The task is to find the pressure at which the density of NbInO4 (P-4m2) reaches 6.63 g/cm³, within 0.01 g/cm³. This is answered by calculations with MACE-MPA-0 in MACE. The settings for which runs can be made are limited to 0, 2, 4 and 6 GPa. Values between or beyond these cannot be calculated.

A first run is made at 0 GPa. It gives 6.45 g/cm³. The current value is too low. It is known that pressure raises the density, so the search continues with 4 GPa, which yields 6.62 g/cm³. The target is thus met within the tolerance, and the search concludes after two runs.